Picking a crystal with a set density from crystals that contain selenium

Among 11 crystals that contain selenium, we look for one with a density of 5.37 g/cm³, within 0.10 g/cm³, calculating each candidate separately with SevenNet-0 in SevenNet 0.13.0.

The known values of the mean atomic mass for all candidates are as follows.

| candidate | structure | mean atomic mass (u) |
|---|---|---|
| Na2Ag2TeSe | P4/nmm | 78.05 |
| Ge2SeS | R-3m | 64.07 |
| GaInSe3 | P6_3/mmc | 84.29 |
| Sn2Pb6Te5Se3 | Amm2 | 147.22 |
| Mg4Te2SeS | C2/m | 57.93 |
| HgSbSe2 | R-3m | 120.07 |
| TiHg2Se4 | I-4 | 109.28 |
| Rb2ZnSeSO6 | R-3m | 40.30 |
| Zn4TeSe3 | P3m1 | 78.25 |
| MgHg3SeS3 | Pm | 100.15 |
| Cu2SeSO8 | Amm2 | 30.51 |

Within crystals that contain selenium, those with a higher mean atomic mass have mostly shown a higher density in earlier results, and this guides the search.

We start with Zn4TeSe3, which gives 5.18 g/cm³. The value falls short of the target, so the next choice is MgHg3SeS3, whose mean atomic mass is higher at 100.15 u. Its result is 6.16 g/cm³. A linear estimate based on the last two results points to a mean atomic mass of about 82.50 u, and GaInSe3, the nearest remaining candidate at 84.29 u, yields 5.42 g/cm³. This crystal meets the target within the tolerance, which ends the search after three runs.